At which biaxial strain in the (0001) plane does the density of ScAlN2 (P3m1) reach 3.436 g/cm³, within 0.010 g/cm³? Calculations with PBEsol in VASP 6.6.1 are used to find out. Results can be obtained at -4.5, -3, -1.5 and 0 %, but not at intermediate settings.

The search begins at 0 %, which gives 3.383 g/cm³. It is established that stretching a crystal usually lowers its density. With the value so far too low, the search continues at -3 %. The result is 3.466 g/cm³. A linear estimate from the last two results puts the target near -1.9 %. The closest setting available, -1.5 %, gives 3.417 g/cm³. The search ends without a match. Settings -3 % and -1.5 % are neighbours, and their results bracket the target of 3.436 g/cm³. Neither is within the tolerance. The nearest result is 3.417 g/cm³, from -1.5 %. Linear interpolation places the target at about -2.1 %.